This search runs through 11 films that contain oxygen one at a time, calculating the electron affinity with optB88-vdW in CP2K, until one gives 1.364 eV within 0.100 eV. The crystal structures were relaxed beforehand with PBEsol.

Each candidate has a band gap from earlier calculations. These are listed below.

| candidate | crystal structure | film | band gap (eV) |
|---|---|---|---|
| Rh2O3(0001) | R-3c | 6.9 Å | 0.344 |
| Al2Si2O7(001) | C2/c | 13.2 Å | 4.877 |
| AlInO3(10-10) | P6_3/mmc | 11.3 Å | 1.327 |
| TaAlO4(001) | – | 10 Å, O at the surface | 3.080 |
| LaYO3(11-20) | P3m1 | 3.8 Å | 2.760 |
| MgCd3O4(010) | Amm2 | 13.0 Å | 0.547 |
| HfO2(100) | – | 8 Å, O at the surface | 4.131 |
| HfTiO4(010) | Pc | 5.3 Å | 3.822 |
| NbGaO4(001) | C2/m | 6.3 Å | 3.746 |
| MgZn3O4(010) | Cm | 8.1 Å | 1.739 |
| Li2CO3(001) | C2/c | 8.4 Å | 5.160 |

Previous results on films that contain oxygen indicate that the electron affinity is mostly smaller when the band gap is larger. This trend directs the search. Run 1: TaAlO4(001), with an electron affinity of 3.987 eV. Too high. A crystal with a larger band gap is chosen, Li2CO3(001) (5.160 eV), and gives 1.330 eV. This crystal is the one sought, and the search stops after two runs.